Using PET-MAD-S 1.6 in UPET, we look for the strain along [1-100] under uniaxial stress at which the density of MgScPtSi (P6_3mc) equals 7.06 g/cm³ to within 0.01 g/cm³. We can run the calculation at -4.5, -3, -1.5 and 0 %, and at no other setting.

The first run, at −3 %, gives 7.02 g/cm³.

The result so far is too low, and stretching a crystal usually lowers its density. On that basis the search continues with −4.5 %, which returns 7.06 g/cm³.

Since this is within the tolerance, we stop here.